The aim here is to find the biaxial strain in the (001) plane at which SrRuO3 (I4/mcm) has a volume per atom of 12.57 Å³, to within 0.02 Å³. The runs were done with PBE in Quantum ESPRESSO. Bear in mind that we can only look at -1, 0, +1 and +2 %, since those are the settings for which runs can be done here.

A first calculation at 0 % yields 12.41 Å³. The value so far is too low. Since stretching a crystal usually gives it more volume, the next setting to try is +1 %, which gives 12.56 Å³. That is close enough to the target of 12.57 Å³, and the search ends.